### SiO2 (P6_222): search over biaxial strain in the (10-10) plane for a target in-plane stress

I want to find the biaxial strain in the (10-10) plane at which the in-plane stress of SiO2 (P6_222) reaches 1.5 GPa, within 0.3 GPa, using Vashishta calculations in LAMMPS 22 Jul 2025. I can only run the calculations at -3, -1.5, +1.5 and +3 %.

Starting at -1.5 %, I get -1.5 GPa.

The current value is too low, and more stretching needs more tensile stress. That points me to +3 %, which came out at 2.5 GPa.

The linear estimate from the last two runs is about +1.9 %. I used +1.5 %, the closest setting, and got 1.4 GPa.

Good enough: the result is within tolerance, and I made three runs in total.

I list every run so far below, in the order in which it was made.

\begin{tabular}{lr}
\hline
strain (\%) & in-plane stress (GPa) \\
\hline
-1.5 & -1.5 \\
3 & 2.5 \\
1.5 & 1.4 \\
\hline
\end{tabular}